This protocol describes a search for the pressure at which the volume per atom of Ti2NiMo3 (P3m1) equals 14.9 Å³ within 0.1 Å³. All runs use PBEsol in VASP 6.6.1. For this question, only the settings 0, 2.5, 5 and 10 GPa are open to us in the runs.

Run 1 is made at 10 GPa. Result: 14.2 Å³. Known from physics: pressure lowers the volume per atom. With the current value too low, the search moves to 5 GPa and obtains 14.6 Å³. Right direction, not far enough. A run at 0 GPa gives 14.9 Å³. The target is reached within the tolerance after three runs, and the search is complete.